I want to find the pressure at which AlSb (zinc blende) has a minimum direct gap of 3.10 eV, within 0.03 eV. For this I use GLLB-SC in GPAW. For the structures I relied on a prior relaxation with PBEsol, a separate method from the one behind these numbers. Keep in mind that the only settings I am able to compute are 0, 2, 4 and 6 GPa.

The first run, at 0 GPa, gives 2.65 eV.

Since the first run sat at the edge of the range and fell short, I can only move in one direction. I take 2 GPa and obtain 2.88 eV.

Drawing a straight line through the last two results, I expect the target near 3.9 GPa. I take the closest available setting, 4 GPa, and get 3.08 eV.

The result lies within the tolerance of the target, so I am done after three runs.

For reference, here are all of these runs in the order I carried them out.

| pressure (GPa) | minimum direct gap (eV) |
|---|---|
| 0 | 2.65 |
| 2 | 2.88 |
| 4 | 3.08 |